## Determination of the number of layers that yields a prescribed ionisation energy in WMoS4 (C2/m)

A sequence of runs with HSE06@PBE in GPAW 26.7.0 is carried out to identify the number of layers at which the ionisation energy of WMoS4 (C2/m) equals 5.42 eV within 0.01 eV. Prior to these calculations, the structures were relaxed with PBE+D3(BJ). The settings considered here are restricted to 1, 2, 3 and 4 layers.

The first run, at 2 layers, yields 5.56 eV. The result exceeds the target. A second run, at 3 layers, is needed to establish the direction, and it gives 5.42 eV. The result is therefore sufficiently close to the target of 5.42 eV, and no further runs were needed.